We are looking for a crystal with an ionisation energy of 4.95 eV, within 0.10 eV, among 11 films with (110) faces. The ionisation energy of each candidate is calculated with PBE in GPAW, one by one. From previous calculations, the candidates have these values of band gap:

```json
[
  {"candidate": "SrTe(110)", "crystal structure": "rock salt", "film": "9.5 Å", "band gap (eV)": 1.8},
  {"candidate": "GaAs(110)", "crystal structure": "zinc blende", "film": "8.1 Å", "band gap (eV)": 1.1},
  {"candidate": "MgO(110)", "crystal structure": "rock salt", "film": "10.5 Å", "band gap (eV)": 2.0},
  {"candidate": "LiPS3(110)", "crystal structure": "C2/m", "film": "11.3 Å", "band gap (eV)": 2.1},
  {"candidate": "ZrCoBi(110)", "crystal structure": "half-Heusler", "film": "4.4 Å", "band gap (eV)": 0.2},
  {"candidate": "SiC(110)", "crystal structure": "zinc blende", "film": "9.2 Å, H-capped", "band gap (eV)": 2.1},
  {"candidate": "LiCl(110)", "crystal structure": "rock salt", "film": "7.2 Å", "band gap (eV)": 5.2},
  {"candidate": "Na2Te(110)", "crystal structure": "antifluorite", "film": "12.9 Å", "band gap (eV)": 2.0},
  {"candidate": "GaSb(110)", "crystal structure": "zinc blende", "film": "6.6 Å", "band gap (eV)": 0.1},
  {"candidate": "Ge2N2O(110)", "crystal structure": "–", "film": "9 Å, N at the surface", "band gap (eV)": 1.7},
  {"candidate": "MgZn2O3(110)", "crystal structure": "Cmc2_1", "film": "9.7 Å", "band gap (eV)": 1.8}
]
```

Among films with (110) faces, a larger band gap has mostly gone together with a higher ionisation energy in earlier results. That helps decide which candidate to try. GaSb(110) goes first, and its ionisation energy comes out at 4.61 eV. Since the value falls short, we look for a larger band gap and choose GaAs(110), with 1.1 eV. Its result is 4.98 eV. With this result, the search is over: this is the crystal we wanted, found after two runs.